Tuning the volume per atom of Co3Pd (Imm2) through the biaxial strain in the (010) plane

This search concerns Co3Pd (Imm2). We want its volume per atom to come to 11.19 Å³, within 0.03 Å³, by choosing the biaxial strain in the (010) plane. Each setting is calculated with PBEsol in VASP. Only a fixed set of settings is available. These are -3.6, -2.4, -1.2 and 0 %.

A first run at −3.6 % gives 10.99 Å³. The result so far is too low. We know that stretching a crystal usually gives it more volume. So the next run uses −2.4 %. It gives 11.18 Å³. The value lies within the tolerance. We stop after two runs.